Tuning the Poisson's ratio of Ga4SbAs2P (P-42m) by share of Ga replaced by Al

Question: at which share of Ga replaced by Al does the Poisson's ratio of Ga4SbAs2P (P-42m) reach 0.260, within 0.001? The answer is obtained from PET-OMat-S calculations in UPET. Calculations are available only at 0, 25, 50, 75 and 100 %.

At 75 %, the calculation yields 0.254. Too low, and with a single point the direction is undetermined. A second run at 100 % yields 0.261. This satisfies the tolerance for the target value 0.260, and the search ends after two runs. Exactly 0.260 corresponds, by interpolation between the runs, to about 96.4 %.